For ZnS (P6_3mc), we search for the biaxial strain in the (0001) plane that brings the mean nearest-neighbour distance to 2.340 Å, within 0.001 Å. Each run uses r2SCAN in VASP 6.6.1. Only the settings -1.2, 0, +1.2 and +2.4 % are available for a run, and the search stays within them.

The search begins at +1.2 %, which gives 2.337 Å.

So far the value is too low. We know that stretching a crystal usually moves its atoms apart. This points to +2.4 % as the next setting, and it yields 2.340 Å. The search ends here, since the result matches 2.340 Å within the tolerance.